Finding the biaxial strain in the (001) plane that gives CaCoNiGe2 (I-4m2) a chosen volume per atom

Our target is a volume per atom of 16.28 Å³ for CaCoNiGe2 (I-4m2), with a tolerance of 0.02 Å³. The setting we vary is the biaxial strain in the (001) plane, and each run uses PET-OMat-S in UPET. Calculations are available only at the following settings: -3, -2, -1 and 0 %.

A first run at 0 % yields 16.55 Å³. The next run uses −1 %. It was chosen because the value so far is too high and because stretching a crystal usually gives it more volume. The result is 16.41 Å³.

Drawing a straight line through the last two results, we expect the target near −1.9 %. We run the closest available setting, −2 %, and get 16.27 Å³. The result is within the tolerance, which ends the search.

The runs from this workflow are gathered in the table below, in the order of execution.

| strain (%) | volume per atom (Å³) |
|---|---|
| 0 | 16.55 |
| −1 | 16.41 |
| −2 | 16.27 |